Which of 10 crystals that contain aluminium has a bulk modulus of 87.4 GPa, to within 4.0 GPa? Candidates are calculated one after another with PET-OMAD-S in UPET.

For each candidate, the formation energy is available from earlier work and appears in the table below.

| candidate | structure | formation energy (eV/atom) |
|---|---|---|
| AlAs | rock salt | -0.2271 |
| Al2In3SbP4 | Cm | -0.2585 |
| AlB3N4 | P-43m | -1.1104 |
| Al3GaSb3As | R3m | -0.1703 |
| AlBSbP | P3m1 | -0.0675 |
| Hf3VAlSi3 | Pm | -0.6423 |
| Sc6AlInN8 | P-42m | -1.4529 |
| CsYAl8 | C2/m | -0.0257 |
| NbAlCu2 | Heusler | -0.0736 |
| AlIn4As3P2 | C2 | -0.2549 |

Earlier results for crystals that contain aluminium show that those with a higher formation energy mostly have a lower bulk modulus. This trend guides the choice of the next candidate.

1. The initial calculation, for CsYAl8, returns 54.2 GPa.
2. With the value too low, AlAs is chosen next for its lower formation energy of -0.2271 eV/atom. The calculation returns 89.4 GPa.

The deviation from the target is within the tolerance, which identifies this crystal as the one sought.